Using UPET 0.3.1 with PET-OMat-S, we search for the pressure at which the density of V2FeAu (P4/mmm) equals 11.10 g/cm³ to within 0.04 g/cm³. Calculations can be run only at the settings 0, 4, 8, 12 and 16 GPa.

The first run, at 0 GPa, gives 10.51 g/cm³.

We know that pressure raises the density. With the current value too low, this points to 8 GPa as the next setting, and the run there gives 11.00 g/cm³.

That step helped, though not enough, so we continue to 12 GPa. The result there is 11.22 g/cm³.

The search ends without a matching setting. The settings 8 GPa and 12 GPa are neighbours, and the target of 11.10 g/cm³ lies between their results, but neither result falls within the tolerance. The closer of the two is 8 GPa, with 11.00 g/cm³. A straight line between the two results would reach the target at about 9.8 GPa.